Using PBE in VASP 6.6.1, we calculate the formation energy of 11 crystals of space group Immm one by one until a value of -2.046 eV/atom, within 0.100 eV/atom, is found. The mean atomic mass of each candidate is already known and is listed below.

| candidate | mean atomic mass (u) |
|---|---|
| Er3Co6Sn5 | 103.49 |
| Ho3In5Co6 | 101.61 |
| Y3Ni4Ge4 | 72.00 |
| Zr2TiN3 | 45.39 |
| Ti3GeO8 | 28.69 |
| Pb7Se5S2 | 136.38 |
| Li2PdSe2 | 55.65 |
| Ba3Mn4InHg6 | 139.29 |
| TbV2Fe10 | 63.02 |
| SiGe3O8 | 31.16 |
| Ta3CrO8 | 60.24 |

The choice of candidates follows a trend from earlier results for crystals of space group Immm: a higher mean atomic mass mostly comes with a higher formation energy.

1. For Ba3Mn4InHg6, the first candidate, the formation energy comes out as -0.013 eV/atom.
2. Since the result exceeds the target, the next candidate has a lower mean atomic mass. This is TbV2Fe10 (63.02 u), which gives -0.070 eV/atom.
3. The value is too high. We therefore turn to Ti3GeO8, whose mean atomic mass is lower at 28.69 u, and obtain -2.664 eV/atom.
4. From the last two results, a linear estimate suggests a mean atomic mass of about 36.87 u. Among the remaining crystals, SiGe3O8 (31.16 u) is closest, and its value is -1.844 eV/atom.

The search ended without a match. The results so far and the rule that guided the search place the wanted crystal at a mean atomic mass between 28.69 u and 31.16 u, but none of the untried candidates falls in that range. The closest value came from SiGe3O8, at -1.844 eV/atom.